The question is at which biaxial strain in the (0001) plane the minimum direct gap of SiC (wurtzite) reaches 5.01 eV, to within 0.02 eV. We answer it by calculation with G0W0@PBE in VASP 6.6.1. Before these calculations, the structures had been relaxed with a different method, PBE. The calculations are limited to a fixed set of settings, namely -0.75, 0, +0.75 and +1.5 %, and no values in between are available.

At 0 %, the starting point, the result is 4.96 eV.

We are too low, but one run does not show which direction raises the value. A second run at -0.75 % gives 5.07 eV. So the search stops short. The results for -0.75 % and 0 %, which are adjacent settings, bracket the target of 5.01 eV, but neither is close enough. Of the two, 0 % comes nearer, at 4.96 eV. Drawing a straight line between them, the target would be reached at about -0.34 %.